## Tuning the mean nearest-neighbour distance of AlAs (zinc blende) by strain along [110] under uniaxial stress

Target: a mean nearest-neighbour distance of 2.449 Å for AlAs (zinc blende), within 0.001 Å. Calculations with r2SCAN in VASP search over strain along [110] under uniaxial stress. Available settings for runs: -3.6, -2.4, -1.2 and 0 %, and none in between.

Run one: -2.4 %, with 2.440 Å.

The current value is too low. As stretching a crystal usually moves its atoms apart, the search steps to -1.2 % and obtains 2.449 Å. That meets the target of 2.449 Å within tolerance. The search stops here, after two runs.